PET-OMat-S calculations in UPET, one candidate at a time, are used to find which of 10 crystals of three elements has a mean nearest-neighbour distance of 2.93 Å to within 0.03 Å.

Known mean atomic mass of each candidate:

<table>
<tr><th>candidate</th><th>mean atomic mass (u)</th></tr>
<tr><td>CoAgGe2 (Pmn2_1)</td><td>78</td></tr>
<tr><td>Zr2HfC3 (P-3m1)</td><td>66</td></tr>
<tr><td>Al5Co2Pt3 (C2/m)</td><td>84</td></tr>
<tr><td>Cd5PbS6 (C2/m)</td><td>80</td></tr>
<tr><td>YGaN2 (I4_1/amd)</td><td>47</td></tr>
<tr><td>Fe2CoNi (I4/mmm)</td><td>57</td></tr>
<tr><td>Ba2SnO4 (I4/mmm)</td><td>65</td></tr>
<tr><td>AlFe2Sn (P-3m1)</td><td>64</td></tr>
<tr><td>SrCuSb (half-Heusler)</td><td>91</td></tr>
<tr><td>HfCoO3 (R-3)</td><td>57</td></tr>
</table>

Among crystals of three elements, a higher mean atomic mass has mostly gone with a larger mean nearest-neighbour distance in earlier results. The search uses this to pick candidates. Run 1, Zr2HfC3: 2.34 Å. To bring the value up, Al5Co2Pt3 is chosen for its higher mean atomic mass (84 u). Result: 2.53 Å. The result is too low. Moving to a higher mean atomic mass, SrCuSb at 91 u gives 2.94 Å. This crystal is the one that was looked for, and the search ends.